### Tuning the lattice parameter c of AlBP2 (P-4m2) by adjusting the pressure

The target is a lattice parameter c of 5.0850 Å for AlBP2 (P-4m2), to within 0.0080 Å. Runs with PBEsol in VASP 6.6.1 at different values of the pressure are used to locate it. We were able to run the calculations at 0, 5, 10, 15 and 20 GPa, and at no other settings.

The initial setting is 0 GPa, and it gives 5.2175 Å. With the value too high, the choice of the next setting follows from the fact that pressure usually shortens the lattice parameters. Accordingly, 10 GPa is tried next, and it yields 5.1238 Å. From a straight line through the latest two values, the target falls at roughly 14.1 GPa. Running the nearest setting, 15 GPa, gives 5.0871 Å. The result is close enough to the target of 5.0850 Å, and the search stops after three runs.